Which of 12 crystals of four elements has an effective hole mass of 0.51 mₑ, to within 0.08 mₑ? The effective hole mass is obtained candidate by candidate from r2SCAN calculations in the unnamed code. Earlier calculations give the minimum direct gap of each candidate, as listed in the following table.

| candidate | structure | minimum direct gap (eV) |
|---|---|---|
| BaSrHf2O6 | Cmmm | 4.360 |
| MgCd2WO6 | I4/m | 2.394 |
| MgHgH3F | Amm2 | 0.992 |
| Mg2BiSb3O12 | Cmm2 | 1.157 |
| ZnAlSbSe | R3m | 0.592 |
| CsLaZr2O6 | Amm2 | 3.813 |
| HfAl2PbO6 | R32 | 3.624 |
| MgZn2CdO4 | Amm2 | 1.167 |
| MgAl2SnO6 | R32 | 2.292 |
| LaLu2BiO6 | P-3m1 | 2.281 |
| Al4SbAs2P | Cm | 1.343 |
| YAl2GaN4 | Pm | 3.182 |

The choice of candidates rests on a trend seen in earlier results for crystals of four elements, where a larger minimum direct gap mostly comes with a larger effective hole mass. The search begins with YAl2GaN4, whose effective hole mass comes out as 2.31 mₑ. Since the result is too high, ZnAlSbSe is chosen next for its smaller minimum direct gap (0.592 eV). Its calculation yields 0.22 mₑ. By a linear estimate, the target corresponds to a minimum direct gap of about 0.951 eV. MgHgH3F, whose minimum direct gap of 0.992 eV is nearest among the remaining candidates, yields 0.72 mₑ. The search ended without a match. The results so far and the rule that guided the search place the wanted crystal at a minimum direct gap between 0.592 eV and 0.992 eV, but none of the untried candidates lies in that range. The closest result was that of MgHgH3F, at 0.72 mₑ.